Search over biaxial strain in the (0001) plane for a prescribed minimum direct gap of Al3Ga4P7 (R3m)

We sought the biaxial strain in the (0001) plane at which the minimum direct gap of Al3Ga4P7 (R3m) reaches 1.551 eV, within 0.030 eV, using PBE calculations in VASP. Runs are available at -1, 0, +1 and +2 % and at no other settings.

At 0 %, the calculated value is 1.733 eV.

As the result lies above the target and one point alone does not show which way to proceed, we tried −1 % next, obtaining 1.858 eV.

From the last two runs, a linear estimate puts the target at approximately +1.5 %. At +1 %, the closest available setting, the value is 1.558 eV.

This meets the target within the tolerance, and the search is therefore complete.

A full record of the runs, in the order in which they were made, is given below.

```
strain (%)  minimum direct gap (eV)
0                             1.733
−1                            1.858
1                             1.558
```